Our question: which of 13 crystals that contain germanium has a mean nearest-neighbour distance of 1.8853 Å, within 0.0300 Å? We calculate the mean nearest-neighbour distance for one candidate at a time, with LDA in SIESTA.

To guide the choice, we use the mean atomic mass. It is known for all candidates, as listed below.

```json
[
  {"candidate": "ZrSi3Ge2N8 (C2/m)", "mean atomic mass (u)": 31},
  {"candidate": "GeO2 (P4_2/mnm)", "mean atomic mass (u)": 35},
  {"candidate": "MoSiGe (I4mm)", "mean atomic mass (u)": 66},
  {"candidate": "NiPdIr2Ge4 (Pm)", "mean atomic mass (u)": 105},
  {"candidate": "ZnGeAsP (I2_12_12_1)", "mean atomic mass (u)": 61},
  {"candidate": "Ge2Bi4Te5Se3 (R3m)", "mean atomic mass (u)": 133},
  {"candidate": "SrCo2Ge2 (I4/mmm)", "mean atomic mass (u)": 70},
  {"candidate": "Si3Ge2Sn2C3 (R3m)", "mean atomic mass (u)": 50},
  {"candidate": "CoGe2 (fluorite)", "mean atomic mass (u)": 68},
  {"candidate": "GePbC2 (P-4m2)", "mean atomic mass (u)": 76},
  {"candidate": "Zr3Ta3Ge2C4 (P3m1)", "mean atomic mass (u)": 84},
  {"candidate": "ZrGeO4 (Cmmm)", "mean atomic mass (u)": 38},
  {"candidate": "Si6Ge3PbC4 (R3m)", "mean atomic mass (u)": 46}
]
```

For crystals that contain germanium, past results show a trend. When the mean atomic mass is higher, the mean nearest-neighbour distance is mostly larger as well. We let this guide the search. First up: SrCo2Ge2. We get a mean nearest-neighbour distance of 2.4738 Å. Too high, so the next pick has a lower mean atomic mass. That is ZrSi3Ge2N8, at 31 u, and it comes out at 1.8540 Å. Fit a straight line to the last two points. The target falls at a mean atomic mass of roughly 33 u. We pick GeO2 (35 u), the nearest one left. We get 1.8905 Å. This crystal is the one we were looking for.